# Matching a target maximum zone-centre phonon frequency without LO shift within crystals of space group P4/nmm that contain fluorine

A maximum zone-centre phonon frequency without LO shift of 252 cm⁻¹, within 4 cm⁻¹, is sought among 9 crystals of space group P4/nmm that contain fluorine. The maximum zone-centre phonon frequency without LO shift of each candidate is obtained separately from a PBEsol calculation in VASP 6.6.1.

Earlier calculations give the volume per atom of each candidate, as listed in the table below.

| candidate | volume per atom (Å³) |
|---|---|
| BaCuTeF | 22.03 |
| SrMgF4 | 12.92 |
| BaCdPF | 21.60 |
| CaClF | 16.69 |
| BaIF | 28.17 |
| SrZnAsF | 18.73 |
| SnClF | 18.98 |
| PbClF | 19.79 |
| LaTeF | 22.67 |

Earlier results for crystals of space group P4/nmm that contain fluorine point to a tendency for the maximum zone-centre phonon frequency without LO shift to be lower when the volume per atom is larger, and the search makes use of this.

First to be calculated is SrMgF4, which comes out at 458 cm⁻¹. As the result is too high, the search moves to a larger volume per atom and takes BaIF (28.17 Å³), which comes out at 244 cm⁻¹. The value is too low, which points to a smaller volume per atom. The next choice, BaCuTeF at 22.03 Å³, yields 245 cm⁻¹. To bring the result up, a crystal with a smaller volume per atom is needed, and BaCdPF, with a volume per atom of 21.60 Å³, gives 291 cm⁻¹. After four runs, the closest result remains that of BaCuTeF, at 245 cm⁻¹. The search rule and the values obtained so far indicate that the wanted crystal has a volume per atom between 21.60 Å³ and 22.03 Å³, and as no untried candidate lies in that range, the search ends without a match.